The aim is to find the biaxial strain in the (001) plane at which FeO (rock salt) has a strain normal to the plane of -0.439 % (tolerance 0.100 %). Calculations were run with PBEsol in VASP 6.6.1. The available settings are limited to -1, -0.5, +0.5 and +1 %.

Run 1 is at +1 % and gives -0.990 %.

It is known that a crystal that is stretched in a plane usually gets thinner across it. As the value at this point was too low, -0.5 % was chosen next and returned 0.515 %.

Drawing a straight line through the last two results puts the target near +0.45 %. At +0.5 %, the nearest setting available, the value is -0.505 %.

The result falls within the tolerance, which completes the search.